For Li2TaNbO6 (R3), a minimum direct gap of 3.545 eV is wanted, within 0.005 eV. The biaxial strain in the (0001) plane that gives it is found from PBE calculations in VASP. Only the settings -2.4, -1.2, 0, +1.2 and +2.4 % are available for runs.

First, −1.2 % is tried. It gives 3.575 eV.

Too high a value is obtained. One run does not show the direction. A second run is therefore made at 0 %, with 3.547 eV. The result is close enough to 3.545 eV, and the search is complete.